### Finding a crystal with a chosen density among crystals that contain tungsten

We want a crystal with a density of 12.75 g/cm³, give or take 0.20 g/cm³, from a set of 9 crystals that contain tungsten. Each candidate gets its own PBEsol calculation in VASP. The mean atomic mass of each candidate is known in advance and listed here.

| candidate | mean atomic mass (u) |
|---|---|
| VW3 (Fm-3m) | 151 |
| WBi (rock salt) | 196 |
| VWC2 (R-3m) | 65 |
| W2B (I4/mcm) | 126 |
| Hf3Al3W2Mo2N10 (P1) | 66 |
| WO (NiAs type) | 100 |
| CoW3 (Fm-3m) | 153 |
| Fe3W (Cu3Au type) | 88 |
| SrEuMgWO6 (F-43m) | 54 |

Among crystals that contain tungsten, a higher mean atomic mass has mostly gone with a higher density in earlier results. That guides the choice here.

Candidate one is VW3, which gives 16.67 g/cm³. That is above the target. A crystal with a lower mean atomic mass should help, so WO (100 u) is next, giving 15.76 g/cm³. That is too high, so next is a crystal with a lower mean atomic mass. This is SrEuMgWO6, at 54 u, and it gives 7.35 g/cm³. Drawing a straight line through the last two results, the target should lie near a mean atomic mass of 84 u. The closest remaining candidate is Fe3W (88 u), which gave 12.83 g/cm³. Found it after four runs. The search ends.